At what share of Si replaced by Ge is the lattice parameter b of AlCo2Si2 (P-3m1) equal to 3.97 Å, within 0.01 Å? We answer with PET-OMat-S runs in UPET. The search is restricted to 0, 25, 50, 75 and 100 %, since no other settings can be run.

At 50 %, the first run gives 4.01 Å. One run above the target fixes no direction, so a second is made at 0 %, giving 3.95 Å. Drawing a straight line through the last two points puts the target near 17 %. We run the nearest setting, 25 %, and get 3.97 Å. The result meets the target 3.97 Å within the tolerance, so no further run is needed.